### Finding the thickness of a hydrogen-capped film with (110) faces that gives SnC (zinc blende) the wanted minimum direct gap

At which thickness of a hydrogen-capped film with (110) faces does SnC (zinc blende) have a minimum direct gap of 2.02 eV? We accept a deviation of 0.08 eV. The calculations use r2SCAN in GPAW 26.7.0. Pick the setting from this list: 3.6, 5.3, 7.1 and 8.9 Å. Other values cannot be run.

Run 1 is at 5.3 Å. We get 2.82 eV.

Too high. With only one run, the direction is unknown. So we try 7.1 Å next and get 2.44 eV.

That was the right direction, but we are not there yet. Next we run at 8.9 Å. It gives 2.07 eV.

This is within the tolerance, so the search ends.

The next table shows every run described above, in order.

| thickness (Å) | minimum direct gap (eV) |
|---|---|
| 5.3 | 2.82 |
| 7.1 | 2.44 |
| 8.9 | 2.07 |